**Determination of the biaxial strain in the (001) plane at which VCrNi8 (P4/m) attains a specified in-plane stress**

This entry determines, by calculations with PBEsol in VASP 6.6.1, the biaxial strain in the (001) plane that brings the in-plane stress of VCrNi8 (P4/m) to -3.309 GPa within 0.700 GPa. The settings open to calculation are restricted to -2.4, -1.2, +1.2 and +2.4 %.

Starting at +1.2 %, one obtains 3.102 GPa. The search has so far produced a value that is too high. Because more stretching needs more tensile stress, it proceeds to -2.4 %, where the result is -7.874 GPa. A linear estimate from the last two results places the target near -0.9 %. The closest setting that can be used is -1.2 %, which yields -3.649 GPa. The result meets the target within the tolerance, and the search stops here, after three runs.